**The thickness of a hydrogen-capped film with (101) faces at which C (I4/mmm) reaches the band gap I was after**

At which thickness of a hydrogen-capped film with (101) faces does the band gap of C (I4/mmm) come to 7.138 eV, within 0.040 eV? I tried to answer this with SCC-DFTB+LJ calculations in DFTB+. The settings available to me were limited to 4.3, 6.5, 8.6 and 10.8 Å.

My first run, at 6.5 Å, gives 7.369 eV. The result is too high, and I do not yet know which way to turn. At 10.8 Å, I get 6.960 eV. The target lies between the results at 6.5 Å and 10.8 Å, so I tried 8.6 Å, which lies between them. It gives 7.112 eV. That result lies within the tolerance, so three runs were all it took.